**Locating a desired value of mean nearest-neighbour distance among crystals of space group P6_3/mmc**

Which of 13 crystals of space group P6_3/mmc comes to a mean nearest-neighbour distance of 2.5187 Å, within 0.0200 Å, was determined through successive LDA calculations in GPAW, one candidate per run.

Each candidate's mean atomic mass, which is known in advance, appears in the following table.

| candidate | mean atomic mass (u) |
|---|---|
| MgTe | 75.95 |
| NbS2 | 52.34 |
| WMoN2 | 76.95 |
| TaGe | 126.79 |
| Ga2Re | 108.55 |
| TaSe2 | 112.96 |
| Li3As | 23.94 |
| Cu3P | 55.40 |
| NbSe2 | 83.62 |
| KNbO2 | 41.00 |
| VSe2 | 69.63 |
| BaAuSb | 152.02 |
| Ni2Ge | 63.34 |

In earlier results for crystals of space group P6_3/mmc, the mean atomic mass and the mean nearest-neighbour distance mostly rise together, and this relation guided which candidate came next.

1. The initial candidate, Li3As, has a calculated mean nearest-neighbour distance of 2.4966 Å.
2. Too low a value calls for a higher mean atomic mass, so KNbO2, with 41.00 u, follows and gives 2.2278 Å.
3. The outcome for KNbO2 runs counter to the expected trend, so the mean atomic mass cannot be the sole guide. As the value is below the target, WMoN2 is chosen next for its higher mean atomic mass of 76.95 u, and it gives 2.1406 Å.
4. The value for WMoN2 departs from the expected trend, and the mean atomic mass is therefore not all that counts. As the value is below the target, TaGe is chosen next for its higher mean atomic mass of 126.79 u, and it gives 2.5097 Å.

This crystal is therefore the one that was sought, and the search ended there.